Finding the strain along [001] under uniaxial stress that gives SiGeO4 (P2_1/c) the wanted minimum direct gap

The question here is what strain along [001] under uniaxial stress brings the minimum direct gap of SiGeO4 (P2_1/c) to 5.06 eV, to within 0.01 eV. Calculations with HSE06@PBE in GPAW answer it. The geometries used here were relaxed with r2SCAN first. The settings we could run are 0, +0.75, +1.5 and +2.25 %. Nothing in between was computed.

Starting point 0 %, result 5.10 eV.

First run: an extreme setting, and the value is too high. There is nothing further out in that direction, so the search moves the other way. +1.5 % gives 5.03 eV.

The last two runs, joined by a straight line, hit the target at roughly +0.86 %. +0.75 % is the nearest setting I can use, and it gives 5.06 eV.

Close enough to the target of 5.06 eV. Done after three runs.